## Screening of crystals of space group P2_1/m for a given band gap

Calculations with r2SCAN in VASP 6.6.1 are used to find which of 13 crystals of space group P2_1/m has a band gap of 1.2 eV to within 0.2 eV, treating one candidate at a time. For each candidate, the mean nearest-neighbour distance has already been calculated. The values are as follows.

| candidate | mean nearest-neighbour distance (Å) |
|---|---|
| SrSO3 | 1.7506 |
| Sc3InN4 | 2.2454 |
| TaNbO5 | 1.8803 |
| Cd2SnS3 | 2.7416 |
| LaHO2 | 1.6837 |
| LuTa3O9 | 1.9584 |
| Hf2VC3 | 2.1887 |
| TaNb3N4 | 2.1370 |
| TaNb2N3 | 2.1874 |
| BaTeO3 | 2.0472 |
| TiNbSi4 | 2.4986 |
| Si5Sn | 2.3839 |
| Si2SnN4 | 1.7669 |

In earlier results for crystals of space group P2_1/m, the mean nearest-neighbour distances and band gaps mostly move in opposite directions: a larger mean nearest-neighbour distance goes with a smaller band gap. The search draws on this.

The first candidate is TiNbSi4, with a calculated band gap of 0.0 eV. Because the result lies below the target, the choice falls on a crystal with a smaller mean nearest-neighbour distance, namely Sc3InN4 (2.2454 Å). The calculated value is 1.2 eV. This result, 1.2 eV for Sc3InN4, satisfies the target, and the search concludes.